In this exercise, we search 11 crystals that contain germanium for one with an effective electron mass of 0.381 mₑ, to within 0.008 mₑ. Each candidate is calculated separately with revTPSS in VASP. From earlier calculations we already know the minimum direct gap of every candidate. Here they are:

| candidate | minimum direct gap (eV) |
|---|---|
| Si3GeO8 (C2/m) | 3.813 |
| TiGe2SnO6 (P4/mmm) | 1.914 |
| GePbTeS (R3m) | 0.546 |
| HfGeO4 (P-42_1m) | 2.477 |
| Mg4Si2GeSnN8 (P1) | 2.859 |
| ZrGe2SnO6 (R3m) | 2.756 |
| Hf2SiGeO8 (Imm2) | 2.413 |
| HfGeO4 (R-3m) | 2.142 |
| SiGe3O8 (P2/m) | 2.027 |
| MgGeN2 (P2_1/c) | 2.478 |
| SiGeSn2O8 (Imm2) | 1.667 |

To choose the next candidate, we use a trend seen in earlier results for crystals that contain germanium: those with a larger minimum direct gap mostly have a larger effective electron mass. We start with SiGe3O8. Its effective electron mass is 0.259 mₑ. The value is too low, so we choose ZrGe2SnO6, which has a larger minimum direct gap of 2.756 eV. The calculation gives 0.695 mₑ. Drawing a straight line through the last two points, we expect the target at a minimum direct gap of about 2.231 eV. We pick HfGeO4 (R-3m), whose minimum direct gap of 2.142 eV is nearest, and get 0.345 mₑ. A straight line through the last two results puts the target at a minimum direct gap of about 2.205 eV. Of the remaining candidates, Hf2SiGeO8 (2.413 eV) comes nearest, and it gives 0.384 mₑ. This lies within the tolerance of the target, so we have found our crystal.